Objective: a density of states near the Fermi level of 0.52 states/eV per atom ± 0.01 states/eV per atom for Hf2Ni2Si3Ge (Pm), reached by adjusting the strain along [100] under uniaxial stress. Method: PBE, run in CP2K. No settings other than -2, -1, 0, +1 and +2 % can be run.

The first run, at 0 %, gives 0.45 states/eV per atom. This is too low, and the direction is not yet known. A second run at +1 % gives 0.49 states/eV per atom. The last two runs, joined by a straight line, point to roughly +1.8 %. Run at +2 %: 0.52 states/eV per atom. This is within tolerance of the target, and the search ends.